To find the strain along [0001] under uniaxial stress at which the mean nearest-neighbour distance of Al2AsP (R3m) comes to 2.387 Å (within 0.002 Å), I did a series of r2SCAN calculations with GPAW. Runs are possible at -3, -1.5, 0, +1.5 and +3 % and at no setting in between.

I started at 0 %, which gave 2.396 Å.

With the current value too high, and given that stretching a crystal usually moves its atoms apart, the sensible next step was -1.5 %. It produced 2.386 Å.

This lands close enough to the target of 2.387 Å, and the search ended after two runs.